Calculations with WC, performed in Elk, are used to determine the shear strain between [001] and [110] at which the minimum direct gap of WO3 (ReO3 type) equals 1.527 eV to within 0.010 eV. The geometries were taken from an earlier relaxation with HSE06. Calculations are available only at the following settings: 0, +2.25, +4.5 and +6.75 %.

A first calculation is made at +2.25 % and returns 1.603 eV. The result lies above the target. To establish which way to proceed, the calculation is repeated at 0 %, with the result 1.655 eV. A straight line through the last two results reaches the target at about +5.5 %. The nearest available setting, +4.5 %, gives 1.534 eV. With this result inside the tolerance, the search is complete after three runs.